A search among crystals of four elements for a crystal with a given minimum direct gap

The task is to find, among 12 crystals of four elements, a crystal with a minimum direct gap of 2.0 eV to within 0.2 eV. Each candidate is calculated in turn with r2SCAN+rVV10 in the unnamed plane-wave code.

The table below gives the volume per atom of each candidate, taken from earlier calculations.

```
candidate    structure  volume per atom (Å³)
CdBiClO2          Cmcm                  17.7
HfTa2GeO8         Pmm2                  11.5
Ge2BiSbTe5         R3m                  31.1
Ga2Bi2Te3S3         Pm                  26.9
Ba2HfTiO6         P4mm                  13.7
ZrSnPb2O6        Fm-3m                  13.8
MgZnSi2N4           Pc                  10.4
Cu2GeSe2S       Cmc2_1                  20.1
Sc2Ga5InN8       P-42m                  12.5
SiGeN2O             Cm                  12.7
CaHf2PbO6         Imm2                  13.3
Ba2HfTiO6       P4/mmm                  13.6
```

Earlier results for crystals of four elements show that those with a larger volume per atom mostly have a smaller minimum direct gap, and this guided the choice of candidates. The search starts with Ga2Bi2Te3S3, for which the minimum direct gap is 0.5 eV. To raise the result, we choose a crystal with a smaller volume per atom, Cu2GeSe2S at 20.1 Å³, which gives 0.3 eV. The result for Cu2GeSe2S moved away from the target, against the rule of thumb, so the volume per atom is not all that counts. The search continues. With the result too low, the search moves to SiGeN2O, whose volume per atom of 12.7 Å³ is smaller, and obtains 4.7 eV. A straight line through the last two results puts the target at a volume per atom of about 17.2 Å³. Of the remaining candidates, CdBiClO2 comes closest (17.7 Å³), and it gives 2.1 eV. Its value matches the target of 2.0 eV within the tolerance, so this crystal is the one the search was looking for.